At which thickness of a film with (11-20) faces does the mean nearest-neighbour distance of WN2 (P6_3/mmc) come to 1.5522 Å, within 0.0020 Å? We answer this with SevenNet-0 calculations in SevenNet 0.13.0. Calculations are available only at 4.4, 5.9, 7.3 and 8.8 Å.

Starting at 8.8 Å, we obtain 1.5687 Å.
The first run sat at the edge of the available settings and exceeded the target. The search therefore moved inward to 7.3 Å, where the result was 1.5521 Å.
This result lies within the tolerance, which ends the search after two runs.